This entry determines, by calculations with rev-vdW-DF2 in VASP, the biaxial strain in the (0001) plane that brings the band gap of BN (P-6m2) to 4.213 eV within 0.010 eV. The settings open to calculation are restricted to 0, +1.5, +3 and +4.5 %.

The initial run is made at 0 % and gives 4.293 eV. At the extreme setting used first, the value was too high. This leaves only the settings on one side to be tried. The run at +1.5 % gives 4.209 eV. The result meets the target within the tolerance, and the search stops here, after two runs.